## Finding the biaxial strain in the (001) plane at which MnFeNi2 (Pmmm) reaches a given maximum atomic spin moment

In this example, the biaxial strain in the (001) plane is sought at which the maximum atomic spin moment of MnFeNi2 (Pmmm) reaches 2.68 μB, within 0.01 μB. The question is answered by calculations with PBEsol in the unnamed plane-wave code. Runs are restricted to a fixed set of settings, namely -3.6, -2.4, -1.2 and 0 %.

The first run is made at 0 %, and a value of 2.74 μB is obtained.

A value that is too high was found at the first setting, which lies at the edge of the available range. All remaining candidates are on one side of it. -1.2 % is therefore chosen, and the result is 2.68 μB. The difference from the target, 2.68 μB, is now within the tolerance, so the search can be ended.